The task is to find the pressure that brings the mean nearest-neighbour distance of Be (hcp) to 2.1572 Å, within 0.0020 Å. Each run is a calculation with MACE-MPA-0 in MACE. Runs are possible only at the settings 0, 2.5, 5 and 10 GPa.

The first run is at 0 GPa. It gives 2.1949 Å.

Physics helps here: pressure usually brings the atoms closer together. The current value is too high. So we move to 5 GPa. Its result is 2.1754 Å.

The linear estimate is 9.7 GPa. Of the available settings, 10 GPa is nearest. It yields 2.1572 Å.

The result agrees with the target 2.1572 Å within the tolerance. We stop after three runs.